# Finding a target transverse speed of sound in crystals that contain titanium

This search covers 12 crystals that contain titanium. The target is a transverse speed of sound of 4.703 km/s, within 0.090 km/s, and each candidate gets its own PET-OMAD-S run in UPET. We already have the mean atomic mass for each crystal, listed below.

| candidate | structure | mean atomic mass (u) |
|---|---|---|
| Ti5Se3S | Cm | 56 |
| TiPd3 | Cu3Au type | 92 |
| TiNbSi3Ge | C2 | 50 |
| Ti2Zn5Rh | I4/mmm | 66 |
| CaTiPN | R3m | 33 |
| ZrTi3O8 | C222 | 30 |
| Ti2CuAu | P4mm | 89 |
| HfTi2MoC4 | C2/m | 52 |
| TiSiC2 | P3m1 | 25 |
| ZrTi2N3 | Immm | 38 |
| Zr2TiOs3 | P-3m1 | 134 |
| TiNbMo2 | P2/m | 83 |

Earlier results for crystals that contain titanium show that a higher mean atomic mass mostly goes with a lower transverse speed of sound. This guides the choice. First candidate: ZrTi3O8, with 3.322 km/s. The value is below the target. We move to a lower mean atomic mass and try TiSiC2 (25 u), which gives 4.698 km/s. This crystal fits, and the search is done after two runs.